Calculations with PBEsol in VASP were performed for one candidate at a time, to identify which of 8 films that contain copper has an electron affinity of 4.82 eV within 0.03 eV. Earlier calculations give the following values of the band gap for the candidates.

| candidate | crystal structure | film | band gap (eV) |
|---|---|---|---|
| LiCuCl2(110) | – | 7 Å, Cu at the surface | 1.470 |
| Al2CuSiN4(11-20) | P-6m2 | 6.3 Å | 0.431 |
| CuAgBr2(11-20) | R3m | 6.1 Å | 1.443 |
| InCuO2(11-20) | R-3m | 8.3 Å | 0.288 |
| GaCu2BS4(100) | I-4 | 7.6 Å | 1.241 |
| BaSrCu2O3(100) | – | 13 Å, Sr at the surface | 1.536 |
| GaCuTeS(11-20) | R3m | 6.0 Å | 0.278 |
| GaCuO2(100) | Pna2_1 | 10.7 Å | 0.238 |

For films that contain copper, earlier results indicate that the electron affinity tends to be smaller when the band gap is larger. This was used to select the next candidate. For InCuO2(11-20), the first candidate, the calculated electron affinity is 4.33 eV. This is below the target, so a crystal with a smaller band gap was chosen next: GaCuO2(100), whose band gap is 0.238 eV. It gives 4.81 eV. The result matches the target of 4.82 eV within the tolerance, so this is the crystal sought.